Goal for Ga2CuPSe2 (I-4m2): find the share of Se replaced by S that gives a bulk modulus of 72.21 GPa, to within 0.50 GPa. Runs are done in the unnamed plane-wave code at the HSE06 level. Runs can be done only at 0, 25, 50, 75 and 100 %.

Starting at 75 %, the calculation gives 78.85 GPa. With the value above target, the next run goes to 100 % to see the trend. It gives 81.32 GPa. A straight line through the last two runs reaches the target at about 8 %. The nearest available setting is 0 %, which gives 72.21 GPa. This meets the target of 72.21 GPa. Search ends.